Search among crystals of space group Pm-3m that contain carbon for a given Debye temperature

The aim is to find which of 9 crystals of space group Pm-3m that contain carbon has a Debye temperature of 456.83 K, within 20.00 K. The Debye temperature is calculated with SevenNet-0 in SevenNet, one candidate at a time.

The table lists the known mean atomic mass of every candidate.

```
candidate,mean atomic mass (u)
Gd3TiC,106.33
AlCo3C,43.16
HfTa3C4,96.17
Ti3VC4,30.32
Hf3AlC,114.89
Co3PbC,79.20
TaNb3C4,63.46
Nb3VC4,47.21
Ti3TaC4,46.57
```

For crystals of space group Pm-3m that contain carbon, earlier results show that a higher mean atomic mass mostly goes with a lower Debye temperature, and the choice of candidates follows this. The first candidate is Ti3VC4, with a Debye temperature of 840.67 K. Too high, so we move to a higher mean atomic mass: HfTa3C4, with 96.17 u, gives 463.61 K. This is within tolerance of the target, 456.83 K, so this crystal is the one sought. The search took two runs.